At which pressure does the maximum zone-centre phonon frequency without LO shift of Ca3PbO (Pm-3m) reach 320 cm⁻¹, give or take 2 cm⁻¹? Calculations with PBEsol in GPAW can answer that. The choice is limited to the settings that can actually be calculated, namely 0, 1, 2 and 3 GPa.

At 0 GPa, the first calculation comes out at 288 cm⁻¹. The opening run sat at one end of the range of settings, and its value was too low. With only one direction left to explore, we move to 2 GPa, which produces 310 cm⁻¹. The linear estimate from the last two runs is about 2.9 GPa. The nearest setting to that is 3 GPa, and the run there gives 321 cm⁻¹. With this result inside the tolerance, the search is complete after three runs.